Finding a desired minimum direct gap among crystals that contain germanium

The goal is a minimum direct gap of 0.60 eV, within 0.10 eV. We test 10 crystals that contain germanium one by one, using r2SCAN in the unnamed plane-wave code. The formation energy of the candidates, from earlier calculations, is listed below.

| candidate | structure | formation energy (eV/atom) |
|---|---|---|
| ZnCu2GeTe2Se2 | P1 | -0.3223 |
| ZnAu2GeTe2Se2 | P1 | -0.2207 |
| Lu2GeTe | I-42d | -0.7246 |
| Si2Ge3Sn | Cm | 0.0611 |
| Zn2GeO3 | P6_3mc | -1.2439 |
| Ag2GeTe3 | Cmc2_1 | -0.0867 |
| TiGeO4 | P6_3mc | -2.4571 |
| SiGe2SnO8 | Cmm2 | -2.0248 |
| Cs2GePbI6 | Fm-3m | -1.1887 |
| CdCu2GeTe4 | I-42m | -0.2284 |

This trend holds for crystals that contain germanium in earlier results: a higher formation energy mostly means a smaller minimum direct gap. It guides the next choice.

1. For Zn2GeO3, the first candidate, the minimum direct gap is 0.73 eV.
2. Since the value is too high, we try Cs2GePbI6. Its formation energy of -1.1887 eV/atom is higher. The result is 1.15 eV.
3. For Cs2GePbI6, the value went the wrong way. The formation energy alone does not decide the result. We continue. Since the value is too high, we try Lu2GeTe. Its formation energy of -0.7246 eV/atom is higher. The result is 0.67 eV.

This crystal matches the target of 0.60 eV. No further candidates are needed.